# Tuning the band gap of InP (zinc blende) through the biaxial strain in the (001) plane

The question was which biaxial strain in the (001) plane brings the band gap of InP (zinc blende) to 1.02 eV, give or take 0.01 eV. I answered it with GLLB-SC runs in GPAW 26.7.0. Before these runs, the structures were relaxed with a different method, PBE. Keep in mind that the settings are limited to -1, -0.5, 0, +0.5 and +1 %.

The starting point was +0.5 %, which gave 1.09 eV. That was above the target, and one run can't show the direction. A second run at 0 % gave 1.17 eV. Drawing a straight line through the last two points gives about +0.94 %. The closest I could run was +1 %, which gave 1.01 eV. This lies within the tolerance of the target. The search took three runs.